Finding the biaxial strain in the (001) plane that gives ZnCoTe2 (P-4m2) a chosen band gap

Calculations with r2SCAN, run in the unnamed code, can tell us at which biaxial strain in the (001) plane the band gap of ZnCoTe2 (P-4m2) comes to 0.952 eV, within a tolerance of 0.006 eV. Before these calculations, each structure was relaxed with another method, PBEsol. Only the following settings can be computed: -1.5, 0, +1.5 and +3 %.

The first run, at 0 %, gives 0.867 eV.

The value is below the target, but from one run we cannot yet tell which way the setting should change. A second run at +1.5 % gives 0.938 eV.

The direction was right and the step too small. At +3 %, further along, the result is 0.967 eV.

The target of 0.952 eV falls in the gap between two neighbouring settings, +1.5 % and +3 %. Both results stay outside the tolerance, so no setting qualifies. The best available is +1.5 %, giving 0.938 eV, while a straight-line estimate between the two points to about +2.2 %.